Matching a target band gap within a set of crystals that contain nitrogen

Which of 15 crystals that contain nitrogen has a band gap of 0.474 eV, within 0.100 eV? Candidates are calculated one after another with revPBE, run in SIESTA. A separate PBEsol relaxation preceded these calculations.

The candidates, with their known mean atomic mass:

| candidate | structure | mean atomic mass (u) |
|---|---|---|
| NaLiAsPN4 | I-4 | 23.98 |
| Sc3Al2N5 | I4/mmm | 25.89 |
| Sc3In2N5 | I4/mmm | 43.45 |
| Sc2In2BN5 | R3m | 40.04 |
| Nb2VN3 | Immm | 46.46 |
| Si2GeN4 | spinel | 26.40 |
| Sc2AlN3 | Cm | 26.49 |
| Si5GeN8 | I-4 | 23.22 |
| V2N | P-31m | 38.63 |
| Zr2HfCN2 | Imm2 | 66.83 |
| Ga2In2As3N | Pm | 75.98 |
| Si3Ge3N8 | R3 | 29.59 |
| YAl3Ga2N6 | P3m1 | 32.78 |
| Ti3NbCN3 | R3m | 36.32 |
| Al7InN8 | P3m1 | 25.98 |

Previous results for crystals that contain nitrogen indicate that a higher mean atomic mass mostly comes with a smaller band gap. Candidates were chosen with this in mind. A first calculation, for Zr2HfCN2, gives 0.000 eV. Since the last value falls short of the target, a candidate with a lower mean atomic mass is chosen. Nb2VN3 (46.46 u) gives 0.000 eV. Too low. Next comes Sc2In2BN5, whose mean atomic mass is lower (40.04 u). Result: 0.939 eV. A straight line through the last two points meets the target at a mean atomic mass of about 43.22 u. Sc3In2N5 is taken as nearest, at 43.45 u, and gives 0.511 eV. The crystal sought has been found.